# Crystals that contain germanium: screening by band gap

The aim is a band gap of 3.28 eV, within 0.20 eV, among 12 crystals that contain germanium. Each candidate gets its own GLLB-SC calculation in GPAW 26.7.0. Structures were relaxed beforehand with PBEsol. Already available for every candidate is the mean atomic mass, listed here.

\begin{tabular}{lrr}
\hline
candidate & structure & mean atomic mass (u) \\
\hline
Si3Ge2SnN8 & Pm & 33 \\
TiGeO4 & Pmn2\_1 & 31 \\
CdGeO3 & R-3 & 47 \\
Si3Ge & R3m & 39 \\
GeSnO4 & I4\_1/a & 43 \\
HfPtGe & half-Heusler & 149 \\
MgGeN2 & R-3m & 31 \\
Ge2SnSe3 & Cm & 83 \\
Si3Ge & Pmn2\_1 & 39 \\
Ge4Te3S & Pm & 88 \\
ZrSi2GeSn2N8 & Pm & 41 \\
SiGe3C4 & P-43m & 37 \\
\hline
\end{tabular}

Among crystals that contain germanium, a higher mean atomic mass has mostly gone with a smaller band gap in earlier results, so the choice is made with that in mind.

Starting with Si3Ge2SnN8, the result is 4.28 eV. Too high. Next is CdGeO3, which has a higher mean atomic mass (47 u), giving 3.43 eV. Close enough to 3.28 eV. This crystal is the one, found after two runs.